Calculations with r2SCAN in VASP 6.6.1 were used to find the share of Mo replaced by W at which MoSn2 (P6_222) has a band gap of 0.197 eV, within 0.006 eV. Only the settings 0, 33.3, 66.7 and 100 % can be computed.

The first run, at 100 %, gave 0.178 eV. At the end of the range, the first run fell short of the target. This leaves only settings on one side as candidates. We therefore turn to 33.3 %. It gives 0.272 eV. The target lies between the results at 33.3 % and 100 %, so the next run was at 66.7 %, between them. It gave 0.194 eV. This meets the tolerance. In total, the search required three runs.